For Zn2HgTe3 (P1), the question is which strain along [001] under uniaxial stress gives a uniaxial stress of -1.4 GPa within 0.1 GPa. It is answered with PBEsol calculations, run in the unnamed code. Only the settings -2.4, -1.2, +1.2 and +2.4 % are available for runs.

A first run is made at +1.2 %. It gives 0.7 GPa. Here the value is too high, and more stretching needs more tensile stress. This points to -1.2 % as the next setting, which yields -0.7 GPa.

A linear estimate from the last two results places the target near -2.4 %, so the next run is at -2.4 %, the closest setting. It gives -1.4 GPa. This meets the target of -1.4 GPa within the tolerance, and no further runs are needed.